Calculations with PBEsol, performed in VASP, are used to determine the biaxial strain in the (001) plane at which the volume per atom of ScTaPb2O6 (Pmm2) equals 13.286 Å³ to within 0.030 Å³. Calculations are available only at the following settings: -2, -1, 0, +1 and +2 %.

At 0 %, the initial calculation yields 13.591 Å³. The result up to this point is too high. Given that stretching a crystal usually gives it more volume, the setting −1 % is examined next. It gives 13.435 Å³. A linear estimate from the two latest runs gives approximately −2.0 %. The nearest available setting is −2 %, where the result is 13.282 Å³. This is within the tolerance around the target, and no further runs are needed. The search required three runs in total.

The runs described above are listed below in the order in which they were carried out.

```json
[
  {"strain (%)": 0, "volume per atom (Å³)": 13.591},
  {"strain (%)": -1, "volume per atom (Å³)": 13.435},
  {"strain (%)": -2, "volume per atom (Å³)": 13.282}
]
```